Search over share of Se replaced by Te for a target lattice parameter c in Zn5Se2S3 (C2)

For Zn5Se2S3 (C2), we vary the share of Se replaced by Te until the lattice parameter c matches 9.03 Å within 0.01 Å. All runs use Stillinger-Weber in LAMMPS 22 Jul 2025. The available settings are limited to 0, 25, 50, 75 and 100 %.

Our starting point is 50 %, with a result of 8.90 Å. The value falls short of the target. To find the direction, we run a second calculation at 0 %, which gives 8.75 Å. A straight line through the last two runs reaches the target at about 93 %. The nearest available setting is 100 %, which gives 9.03 Å. The result meets the target of 9.03 Å within the tolerance, so the search stops after three runs.